## Finding the biaxial strain in the (0001) plane that gives Na2BiSbO6 (R3) the wanted in-plane stress

Which biaxial strain in the (0001) plane gives Na2BiSbO6 (R3) an in-plane stress of -2.723 GPa, within 0.300 GPa? Calculations with r2SCAN in VASP will tell us. Before guessing, remember that the setting can only be -1, -0.5, +0.5 and +1 %, because those are the runs we are able to do.

The first run, at +1 %, gives 2.579 GPa. With the value too high, and given that more stretching needs more tensile stress, the next setting to try is -0.5 %. It gives -1.345 GPa. Drawing a straight line through these two points, the target falls at roughly -1.03 %. We go to -1 %, the closest setting we can use, and get -2.756 GPa. That is within the tolerance, so we stop.

Putting it all together, this table has each run in sequence, first to last.

```
strain (%),in-plane stress (GPa)
1,2.579
-0.5,-1.345
-1,-2.756
```